### Screening crystals of three elements for a target mean nearest-neighbour distance

Among 12 crystals of three elements, a crystal is sought whose mean nearest-neighbour distance lies within 0.030 Å of 2.562 Å. The mean nearest-neighbour distance is obtained candidate by candidate from PBE calculations in the unnamed code.

For all candidates the mean atomic mass is available in advance. The values are as follows.

<table>
<tr><th>candidate</th><th>mean atomic mass (u)</th></tr>
<tr><td>Mg5ZnSe6 (R3)</td><td>55.1</td></tr>
<tr><td>MnAg2Sn (Heusler)</td><td>97.3</td></tr>
<tr><td>Si14GeC (P-42m)</td><td>29.9</td></tr>
<tr><td>Sb2Te2Se (P2_1/m)</td><td>115.5</td></tr>
<tr><td>TiTaSi2 (Pm)</td><td>71.2</td></tr>
<tr><td>NiMoP2 (P6_3/mmc)</td><td>54.1</td></tr>
<tr><td>Cs2MoCl6 (Fm-3m)</td><td>63.8</td></tr>
<tr><td>Ta2HgMo (Heusler)</td><td>164.6</td></tr>
<tr><td>Fe3Co2Pt (Cmmm)</td><td>80.1</td></tr>
<tr><td>Si7Ge2C (Cm)</td><td>35.4</td></tr>
<tr><td>NaBiS2 (R-3m)</td><td>74.0</td></tr>
<tr><td>Ni4SiGe3 (Pm)</td><td>60.1</td></tr>
</table>

Among crystals of three elements, earlier results indicate that a higher mean atomic mass mostly goes with a larger mean nearest-neighbour distance. The selection of candidates is guided accordingly. The search started from MnAg2Sn, for which the calculated mean nearest-neighbour distance is 2.901 Å. Since the value exceeds the target, the next candidate was chosen with a lower mean atomic mass. This is NiMoP2, at 54.1 u, and the result was 2.348 Å. Joining the last two results by a straight line gives a mean atomic mass of about 70.8 u for the target. Among those left, TiTaSi2 (71.2 u) is nearest, and its result was 2.581 Å. The result matches the target of 2.562 Å, so this is the crystal that was looked for.